The pressure is sought at which Ni8SiGe3 (P-6m2) has a lattice parameter c of 9.9556 Å, with a tolerance of 0.0100 Å. Calculations with r2SCAN in VASP decide the question. Only the settings 0, 4, 8 and 12 GPa can be computed.

The search begins at 0 GPa, where the value obtained is 10.0368 Å.

The current result is too high, and pressure usually shortens the lattice parameters. The search therefore moves to 4 GPa. Result: 9.9554 Å.

The tolerance is met, and no further runs are needed. The search took two runs.